Finding the pressure at which Ni3Cu3Sn2 (Pm) reaches a target lattice parameter c

At which pressure does the lattice parameter c of Ni3Cu3Sn2 (Pm) reach 5.41 Å, within 0.01 Å? I answer this with PBE calculations in VASP. I can run calculations only at the following settings: 0, 3, 6 and 9 GPa.

Starting at 6 GPa, I get 5.33 Å. My current result is too low, and pressure usually shortens the lattice parameters. I therefore chose 3 GPa and obtained 5.37 Å. Fitting a straight line to the last two runs, I expect the target near 0.0 GPa. The run at 0 GPa, the nearest option, gives 5.41 Å. This result lies within the tolerance of the target, and I stop after three runs.